Our goal is a volume per atom of 8.98 Å³ for Ru2B3 (P6_3/mmc), within 0.02 Å³, and the setting we can change is the biaxial strain in the (10-10) plane. We find it by running LDA calculations in VASP 6.6.1. We cannot choose any setting we like here. The only ones we can run are -1, 0, +1 and +2 %.

Our first calculation is at +1 %, and the result is 9.21 Å³.

Let us use what we know from physics. The current value is too high, and stretching a crystal usually gives it more volume. That points us toward 0 %, and the calculation gives 9.10 Å³.

If we draw a straight line through the last two results, it meets the target at roughly -1.1 %. We take the closest available setting, -1 %, and get 8.99 Å³.

That result lies within the tolerance, and we can stop here. The search took three runs.

The following table gathers the runs we have just walked through, from first to last.

\begin{tabular}{lr}
\hline
strain (\%) & volume per atom (Å³) \\
\hline
1 & 9.21 \\
0 & 9.10 \\
-1 & 8.99 \\
\hline
\end{tabular}